In this exercise we search among 8 crystals of space group Pmn2_1 for one whose Debye temperature is 268 K within 6 K. Each candidate is calculated in turn with PET-OMat-S in UPET. The mean nearest-neighbour distance of every candidate is already known from earlier calculations, and the values are collected in the following table.

\begin{tabular}{lr}
\hline
candidate & mean nearest-neighbour distance (Å) \\
\hline
ScTaRu2Si2 & 2.532 \\
ZrPtSi2 & 2.588 \\
Mn2AlBi & 2.611 \\
HfPtSi2 & 2.591 \\
FeCoNiCu & 2.488 \\
TiPtSi2 & 2.569 \\
GaBPN & 1.778 \\
NiIrGe2 & 2.439 \\
\hline
\end{tabular}

Earlier results for crystals of space group Pmn2_1 show that mean nearest-neighbour distance and Debye temperature mostly move in opposite directions, so that a larger mean nearest-neighbour distance tends to go with a smaller value of Debye temperature. We use this to guide the choice among the candidates.

We start with ZrPtSi2, for which the calculation gives 329 K. This is too high, so we turn to a crystal with a larger mean nearest-neighbour distance: Mn2AlBi, whose mean nearest-neighbour distance is 2.611 Å. It gives 221 K. That falls short, so we pick a candidate with a smaller mean nearest-neighbour distance, namely HfPtSi2 (2.591 Å), which yields 280 K. Having completed three runs, we can state the outcome of the exercise. The rule of the search, read against the results obtained, requires a mean nearest-neighbour distance between 2.591 Å and 2.611 Å if the crystal is to reach 268 K. Since none of the remaining candidates has a mean nearest-neighbour distance in that range, the search stops here without a match, the nearest result being 280 K for HfPtSi2.